For TiSiC2 (R3m), the biaxial strain in the (0001) plane is sought that yields a band gap of 1.25 eV, with a tolerance of 0.01 eV. Answers are obtained from WC calculations carried out with Quantum ESPRESSO 7.5. The crystal structures entering these calculations had been optimized with PBEsol. In the present work, only the settings -2, -1, 0, +1 and +2 % were accessible to calculation.

We begin at 0 %, which gives 1.22 eV. The value lies below the target. To establish the direction of change, a second run at -1 % is made, giving 1.20 eV. The result departed further from the target, so +1 %, on the other side, is tried next. It returns 1.25 eV. This falls within the tolerance, and the search is accordingly concluded.